### Which biaxial strain in the (0001) plane brings In2AsP (R3m) to the wanted density

I searched for the biaxial strain in the (0001) plane at which the density of In2AsP (R3m) is 4.88 g/cm³, give or take 0.02 g/cm³, using PBE in VASP. Keep in mind that the calculations can only be done at -1.5, 0, +1.5 and +3 %.

At 0 %, the first result was 4.97 g/cm³.

With the current value too high, and given that stretching a crystal usually lowers its density, the sensible next step was +1.5 %. It produced 4.87 g/cm³.

This lands close enough to the target of 4.88 g/cm³, and the search ended after two runs.